# Tuning the longitudinal speed of sound of AlAgS2 (P3m1) through the share of Al replaced by Ga

We searched for the share of Al replaced by Ga that gave AlAgS2 (P3m1) a longitudinal speed of sound of 4.55 km/s, within 0.04 km/s. The calculations used r2SCAN in VASP. The available settings were 0, 33.3, 66.7 and 100 %. No others could be used.

The first run was at 33.3 %. It gave 5.04 km/s. The value lay above the target. One run could not tell us which way to move. At 66.7 %, we got 4.77 km/s. A straight line through the last two runs reached the target at about 94 %. The nearest available setting was 100 %. It gave 4.53 km/s. This was within the tolerance. The search stopped.